Which biaxial strain in the (100) plane gives RhIrO4 (Cmmm) a mean nearest-neighbour distance of 1.9617 Å, within 0.0020 Å? We find out by calculation with PBE in VASP 6.6.1. Only the settings -2, -1, 0, +1 and +2 % are open to us.

The search starts at 0 %, which gives 1.9724 Å. At this point the value is too high. A known fact helps here: stretching a crystal usually moves its atoms apart. It points the search toward −2 %. The value for −2 % is 1.9513 Å. A straight line through the last two runs reaches the target at about −1.0 %. The nearest available setting is −1 %. It gives 1.9617 Å. This falls within the tolerance. No further runs are needed.